For Mo (bcc), we search for the biaxial strain in the (111) plane that gives a density of 10.309 g/cm³ within 0.010 g/cm³, calculating each setting with r2SCAN in VASP. Keep in mind that calculations are available only at -2.25, -1.5, -0.75 and 0 %, so the answer has to be one of these settings.

The first run, at 0 %, gives 10.163 g/cm³. So far the result is too low. Recall that stretching a crystal usually lowers its density. Following that, we try -1.5 % next and obtain 10.311 g/cm³. That is close enough to the target of 10.309 g/cm³, and the search ends after two runs. Interpolated between the runs we made, the setting for exactly 10.309 g/cm³ is about -1.480 %.